The task is to find which of 10 crystals of space group R-3m has a band gap of 0.446 eV, within 0.030 eV. The band gap is calculated for one candidate at a time, with LDA (VWN) in FLEUR MaX-R8.1. All structures had first been relaxed with PBEsol. For all candidates, the mean atomic mass is known in advance. The values follow.

```json
[
  {"candidate": "Na5BrCl4", "mean atomic mass (u)": 33.67},
  {"candidate": "Ag", "mean atomic mass (u)": 107.87},
  {"candidate": "LiCuO2", "mean atomic mass (u)": 25.62},
  {"candidate": "MgCdTe2", "mean atomic mass (u)": 97.98},
  {"candidate": "ScAlN2", "mean atomic mass (u)": 24.99},
  {"candidate": "GaInN2", "mean atomic mass (u)": 53.14},
  {"candidate": "Ta2Mo3", "mean atomic mass (u)": 129.95},
  {"candidate": "MgCdSe2", "mean atomic mass (u)": 73.66},
  {"candidate": "NiO", "mean atomic mass (u)": 37.35},
  {"candidate": "Co3Pb2", "mean atomic mass (u)": 118.24}
]
```

Earlier results cover crystals of space group R-3m. In them, a smaller band gap usually accompanies a higher mean atomic mass. That trend guides which candidate comes next. The first candidate is Co3Pb2. Its band gap comes out at 0.000 eV. The result is below the target. So a crystal with a lower mean atomic mass comes next: Ag, at 107.87 u. It yields 0.000 eV. The value falls short. A lower mean atomic mass should help. MgCdTe2 has 97.98 u and gives 0.000 eV. The result is too low. Next comes MgCdSe2, with a lower mean atomic mass of 73.66 u. Its value is 0.443 eV. Result for MgCdSe2: 0.443 eV. It meets the target. The search needed four runs.